# Setting the density of Hf2TiNb2C5 (I4mm) by adjusting the pressure

I search for the pressure at which the density of Hf2TiNb2C5 (I4mm) comes to 9.59 g/cm³, accepting a deviation of 0.01 g/cm³. Each run is an SCAN calculation in VASP 6.6.1. The settings available to me are 0, 2, 4, 6 and 8 GPa, and nothing in between.

I start at 0 GPa, which gives 9.46 g/cm³.

With the value too low, I use the fact that pressure raises the density and pick 2 GPa next. This gives 9.53 g/cm³.

The straight line through the last two runs crosses the target at about 3.7 GPa. I therefore calculate at 4 GPa, the nearest setting, which yields 9.60 g/cm³.

This satisfies the tolerance, so no further run is needed.